We look for the biaxial strain in the (111) plane at which LiPb2IO6 (Fm-3m) has a minimum direct gap of 2.448 eV, within 0.010 eV, using PBE in Quantum ESPRESSO 7.5. Keep in mind that runs can be done only at -3, -1.5, 0, +1.5 and +3 %.

The first run, at 0 %, gives 2.371 eV. This is too low, and one run does not tell us which way to go. A second run at -3 % gives 2.453 eV. This meets the target of 2.448 eV within the tolerance, so no further runs are needed. In total the search took two runs. By interpolation, the setting for exactly 2.448 eV is about -2.82 %.